# Finding the strain along [110] under uniaxial stress at which Si4GeC5 (I-4m2) reaches the wanted uniaxial stress

The question is at which strain along [110] under uniaxial stress the uniaxial stress of Si4GeC5 (I-4m2) reaches 8.72 GPa, within 0.80 GPa. I answer it with r2SCAN+D3(BJ) calculations in the unnamed plane-wave code. Keep in mind that the setup allows -2.4, -1.2, +1.2 and +2.4 % and nothing else.

At −2.4 %, the first run comes out at −7.81 GPa. The value so far is too low. Since more stretching needs more tensile stress, I move to −1.2 %, which gives −3.99 GPa. The linear estimate from the last two runs puts the target at about +2.8 %. At +2.4 %, the closest setting I can use, the value is 8.40 GPa. This meets the target 8.72 GPa within the tolerance, so no further runs are needed.